The question considered here is which of 13 crystals of two elements has a degree of spin polarisation near the Fermi level of 20.86 %, within 3.00 %. The degree of spin polarisation near the Fermi level is calculated for one candidate at a time with LDA in PySCF. All structures used here were first relaxed with PBE. As a guide, the table below gives the mean atomic mass, which is known for every candidate:

```
candidate         mean atomic mass (u)
PrN (rock salt)                  77.46
ErSb (rock salt)                144.51
LaCo5 (P6/mmm)                   72.26
DyBi (rock salt)                185.74
NdSe (rock salt)                111.61
TmN (rock salt)                  91.47
CoRu (CsCl type)                 80.00
TmSb (rock salt)                145.34
NdS (rock salt)                  88.15
DyBi (CsCl type)                185.74
FeSi (NiAs type)                 41.97
MnGa (P4/mmm)                    62.33
FeSi (P6_3/mmc)                  41.97
```

The selection is guided by a trend found earlier for crystals of two elements: those with a higher mean atomic mass tend to have a higher degree of spin polarisation near the Fermi level. The first candidate is DyBi (CsCl type), for which the degree of spin polarisation near the Fermi level comes out as 79.83 %. As the result exceeds the target, the next candidate should have a lower mean atomic mass. CoRu, with 80.00 u, gives 49.49 %. The value lies above the target. The search therefore turns to FeSi (NiAs type), whose mean atomic mass of 41.97 u is lower, and obtains 18.89 %. The search thus ends with this crystal, whose value matches the target of 20.86 % within the tolerance.